**Which of the crystals of space group Pmm2 that contain iodine has the wanted volume per atom**

This entry searches 10 crystals of space group Pmm2 that contain iodine for one with a volume per atom of 24.3 Å³, allowing 0.9 Å³. I calculate candidates in turn with r2SCAN, using VASP 6.6.1. The mean atomic mass of each candidate is already known and is listed below.

```
candidate  mean atomic mass (u)
CsSnIBrCl                  98.8
MgCoPI                     60.3
MgNiPI                     60.2
BaPbPI                    125.6
BaCaPI                     83.8
BaCaAsI                    94.8
MgCuPI                     61.4
SrCaAsI                    82.4
MgZnPI                     61.9
CaMgAsI                    66.6
```

Earlier results for crystals of space group Pmm2 that contain iodine show that those with a higher mean atomic mass mostly have a larger volume per atom. This guides the choice of the next candidate. The calculation for MgCoPI, the first candidate, gives 25.8 Å³. Since the value is too high, a lower mean atomic mass is needed. MgNiPI has 60.2 u and gives 24.3 Å³. That matches the target of 24.3 Å³, and the search stops after two runs.